For AlGa3Sb4 (P-43m), the strain along [111] under uniaxial stress giving a density of 5.21 g/cm³ within 0.01 g/cm³ is sought by calculation (PET-MAD-S 1.6+D3(BJ), UPET 0.3.1). Available settings for the runs: -2.4, -1.2, 0, +1.2 and +2.4 %. No other values can be run.

Initial setting −1.2 %. Result: 5.28 g/cm³. Current value: too high. Since stretching a crystal usually lowers its density, the next setting is 0 %. Result: 5.25 g/cm³. Straight-line estimate: +1.6 %. Next run at the nearest available setting, +1.2 %. Result 5.21 g/cm³. The run at +1.2 % gives 5.21 g/cm³, which meets the target. Runs made: three runs.

For reference, the full sequence of runs is tabulated below.

```
strain (%)  density (g/cm³)
−1.2                   5.28
0                      5.25
1.2                    5.21
```